Which of 9 crystals that contain carbon has a density of states near the Fermi level of 0.12 states/eV per atom, to within 0.01 states/eV per atom? The density of states near the Fermi level is calculated with vdW-DF in SIESTA, one candidate at a time. Before these calculations, each structure was relaxed using rev-vdW-DF2.

The table lists the mean atomic mass of each candidate, which is already known.

```
candidate	mean atomic mass (u)
Sn2C3 (R3m)	54.7
Ge2C3 (R3m)	36.3
ZrSi4Ge3C2 (R3m)	44.5
Si4Ge3PbC2 (R3m)	56.1
ZrSi3C4 (Pmm2)	27.9
Si2C3 (R3m)	18.4
TaSi4Ge3C2 (R3m)	53.5
TiSi3C4 (Pmm2)	22.5
Si4Ge3SnC2 (R3m)	47.3
```

Earlier results suggest a rule for crystals that contain carbon. Those with a higher mean atomic mass mostly show a higher density of states near the Fermi level, and the next candidate is picked accordingly.

The search starts with TaSi4Ge3C2, whose density of states near the Fermi level comes out at 0.34 states/eV per atom. Above the target, so the search moves to a lower mean atomic mass. TiSi3C4, with 22.5 u, gives 0.16 states/eV per atom. Since the value is too high, Si2C3 is chosen for its lower mean atomic mass of 18.4 u. Its result is 0.12 states/eV per atom. This crystal is the one sought. The search is complete after three runs.